## GaInAsP (R3m): adjusting strain along [0001] under uniaxial stress to reach a set mean nearest-neighbour distance

This search aimed to find the strain along [0001] under uniaxial stress that brings the mean nearest-neighbour distance of GaInAsP (R3m) to 2.4904 Å, within 0.0010 Å. All runs used r2SCAN in VASP. The possible settings were -0.75, 0, +0.75 and +1.5 %, and runs were restricted to these.

A first run was made at −0.75 % and gave 2.4675 Å. Because stretching a crystal usually moves its atoms apart and the last result was too low, the next setting followed directly: +0.75 %. Its run gave 2.4826 Å.

The last two runs, joined by a straight line, pointed to about +1.52 %. The next run was at +1.5 %, the nearest available setting, and gave 2.4899 Å. That result met the target of 2.4904 Å, and no further runs were made.